**Search for the biaxial strain in the (001) plane that gives Nb6InPb (Pm-3) a target strain normal to the plane**

The search concerns Nb6InPb (Pm-3): which biaxial strain in the (001) plane gives a strain normal to the plane of −2.0 %, within 0.2 %? It is carried out with PBEsol in GPAW. No settings other than -3, -1.5, +1.5 and +3 % are available for runs.

The search begins at +3 %, which gives −2.4 %.

So far the result is too low. It is known that a crystal that is stretched in a plane usually gets thinner across it. The next setting was therefore +1.5 %, which gave −1.4 %. +1.5 % and +3 % are neighbouring settings. The target of −2.0 % lies between their results, but neither is within the tolerance. The closest is +3 %, with −2.4 %. Linear interpolation between the two results puts the target at about +2.4 %.